# Choosing from crystals of space group I4/mmm by density

To find which of 8 crystals of space group I4/mmm comes within 0.2 g/cm³ of a density of 4.6 g/cm³, I ran r2SCAN in VASP for one candidate at a time.

For every candidate, the mean atomic mass is known in advance:

| candidate | mean atomic mass (u) |
|---|---|
| Al2Ru | 51.68 |
| Ta3N | 139.21 |
| Be | 9.01 |
| ScH | 22.98 |
| Sc | 44.96 |
| I | 126.90 |
| Sn | 118.71 |
| ZrP3 | 46.04 |

Among crystals of space group I4/mmm, a higher mean atomic mass has mostly gone with a higher density in earlier results. That guided the choice here. The search begins with Al2Ru, whose density is 6.3 g/cm³. The result is above the target, so I took ScH, with a lower mean atomic mass of 22.98 u. It gives 3.2 g/cm³. A linear estimate through the last two results puts the mean atomic mass at about 35.94 u. The nearest remaining crystal, Sc at 44.96 u, gives 3.0 g/cm³. Against the rule of thumb, Sc moved the value away from the target. The mean atomic mass evidently does not decide alone. I continued from there. Since the value is too low, the next choice is ZrP3, whose mean atomic mass is higher at 46.04 u. The result is 4.7 g/cm³. This is the crystal I was looking for, so the search ends here.